## Finding the biaxial strain in the (001) plane that gives ZrN (rock salt) the wanted volume per atom

We want to find the biaxial strain in the (001) plane that brings the volume per atom of ZrN (rock salt) to 11.924 Å³, within 0.020 Å³. The volume per atom is calculated with r2SCAN, using VASP. Runs are possible at -0.75, 0, +0.75 and +1.5 % and at no other setting.

We start at 0 %, which gives 12.069 Å³. The value so far is too high. Since stretching a crystal usually gives it more volume, the next run moves to -0.75 %, which gives 11.928 Å³. The value falls within the tolerance of the target, which completes the search in two runs.